Calculations with PBE in VASP 6.6.1 are carried out at several values of the biaxial strain in the (001) plane until the volume per atom of Al2GaN3 (Immm) lies within 0.030 Å³ of 8.570 Å³. Runs can be performed only at -2, -1, 0, +1 and +2 %.

The first calculation, at -1 %, yields 8.732 Å³. The last value was too high, and stretching a crystal usually gives it more volume. Accordingly, -2 % is tried next and yields 8.589 Å³. That result lies within the tolerance, and the search is complete.